Finding the biaxial strain in the (100) plane at which TiSi2O6 (C2) has a given effective hole mass

The task is to find the biaxial strain in the (100) plane at which TiSi2O6 (C2) has an effective hole mass of 2.62 mₑ. A deviation of 0.01 mₑ is allowed. Each run is a calculation with PBEsol, done in the unnamed plane-wave code. The runs can be done at -1, 0, +1 and +2 %. No other settings are possible.

We start at 0 %. The result is 2.74 mₑ.

We are too high, but one run cannot show the way. The next run is at +2 %. It gives 2.50 mₑ.

A linear estimate from the last two runs gives about +1.0 %. The nearest available setting is +1 %. There we get 2.62 mₑ.

The result lies within the tolerance. We are done after three runs.